HfSnTe4 (I-4): finding the right biaxial strain in the (001) plane for a target volume per atom

We want the volume per atom of HfSnTe4 (I-4) at 41.616 Å³, within 0.100 Å³, and need the biaxial strain in the (001) plane that gets us there. Method: PBE, program: VASP. The available settings are limited to -2.4, -1.2, 0, +1.2 and +2.4 %, and the answer must be sought among these.

Starting point 0 %, result 41.149 Å³. With the value too low and knowing that stretching a crystal usually gives it more volume, we step over to +1.2 %. That run gives 41.672 Å³. Close enough to 41.616 Å³, so we're done. Interpolated between runs, exactly 41.616 Å³ would come at roughly +1.07 %.